From a set of 10 crystals of four elements, a crystal with a mean nearest-neighbour distance of 1.89 Å, allowing a deviation of 0.03 Å, is to be found. Each candidate is calculated individually in Quantum ESPRESSO at the LDA level. Known values of the mean atomic mass for the candidates are collected in the table below.

\begin{tabular}{lrr}
\hline
candidate & structure & mean atomic mass (u) \\
\hline
CoHgPd2O4 & C2/m & 67.04 \\
YBiCl2O2 & P4mm & 66.80 \\
TaNi3CuW & R3m & 100.74 \\
Zr6FeTeS & P-6 & 84.76 \\
TaNbW2Mo2 & Aem2 & 138.91 \\
Li2TaNbO6 & R-3 & 38.37 \\
LiCdAu2Pt4 & Pmmm & 161.70 \\
AlGaIn2O6 & Cm & 42.23 \\
ZrHfCN & R3m & 73.93 \\
MgPbSeS & Pmm2 & 85.63 \\
\hline
\end{tabular}

Earlier results for crystals of four elements show that those with a higher mean atomic mass mostly have a larger mean nearest-neighbour distance. This is used to guide the choice of candidates.

As the first candidate, Zr6FeTeS is calculated, and its mean nearest-neighbour distance comes out as 2.64 Å. This result is above the target, so a crystal with a lower mean atomic mass is taken next: AlGaIn2O6, whose mean atomic mass is 42.23 u. It gives 1.90 Å. The search ends here, since this crystal reaches the target of 1.89 Å within the tolerance after two runs.